This search looks among 14 crystals that contain indium for one with an effective electron mass of 0.181 mₑ, within 0.020 mₑ. Candidates are calculated one by one with LDA in SIESTA 5.4.2. These calculations start from structures relaxed with a different method, PBE+D3(BJ).

For each candidate, earlier calculations provide the band gap. These values are given in the table.

| candidate | band gap (eV) |
|---|---|
| GaIn3Se2S2 (R3m) | 0.4 |
| LiInP2O6 (C2) | 1.7 |
| Al2InB3N6 (Amm2) | 1.9 |
| LiInPI (R3m) | 0.6 |
| GaInSe2 (Pm) | 0.3 |
| Ga5InTe5Se (Cm) | 0.5 |
| Ga2In2Se3S (Cm) | 0.4 |
| Ga2In2Se3S (P3m1) | 0.4 |
| MgIn2SiO6 (P-6m2) | 0.4 |
| In4TeSeS2 (Cm) | 0.3 |
| GaInS2 (R3m) | 0.8 |
| Ga7InS8 (P3m1) | 1.2 |
| InAuCl4 (C2/m) | 0.8 |
| LiInPBr (R3m) | 0.7 |

We choose candidates using a trend in earlier results for crystals that contain indium. In these, the effective electron mass is mostly larger when the band gap is larger.

We start with Al2InB3N6, which gives 0.504 mₑ. This is too high, so the next candidate has a smaller band gap: Ga7InS8, with 1.2 eV. It gives 0.165 mₑ. The result is close enough to the target of 0.181 mₑ. This crystal is the answer, found after two runs.